The volume per atom of ScAl2Ga3N6 (P31m) should reach 11.41 Å³, within 0.01 Å³. The biaxial strain in the (0001) plane needed for this is found from PBEsol calculations in Quantum ESPRESSO. Calculations are available only at the following settings: -0.5, 0, +0.5 and +1 %.

At 0 %, the first run yields 11.48 Å³. Because stretching a crystal usually gives it more volume and the value so far is too high, −0.5 % is the setting to try next. It gives 11.41 Å³. The result meets the target of 11.41 Å³ within the tolerance, so no further run is needed. The search took two runs.